The question is which of 11 crystals that contain lanthanum reaches a Young's modulus of 80.8 GPa to within 5.0 GPa. Candidates are calculated one after another with PBEsol in the unnamed plane-wave code.

Values of formation energy from earlier calculations are given for all candidates in the table below.

| candidate | formation energy (eV/atom) |
|---|---|
| ThLaAg4 (P6/mmm) | −0.21 |
| La5Pb3Br (P6_3/mcm) | −0.92 |
| La2ScInO6 (P2_1/c) | −3.09 |
| La2HSeSF (P3m1) | −2.34 |
| LaTeF (P6_3mc) | −2.54 |
| La4InTe3 (I4/mmm) | −1.32 |
| K2La2Si3O10 (I4/mmm) | −2.80 |
| LaMg2Ge2 (P-3m1) | −0.49 |
| LaTaO4 (Cmc2_1) | −3.29 |
| LiLaIn6 (P4/mmm) | −0.32 |
| LaSb (rock salt) | −1.26 |

Among crystals that contain lanthanum, earlier calculations indicate that a higher formation energy usually goes with a lower Young's modulus, and the search is guided accordingly. Candidate 1: LiLaIn6. Result: 58.9 GPa. The result falls short of the target. The next candidate therefore has a lower formation energy: La5Pb3Br (−0.92 eV/atom), which gives 78.5 GPa. This crystal meets the target of 80.8 GPa, which concludes the search after two runs.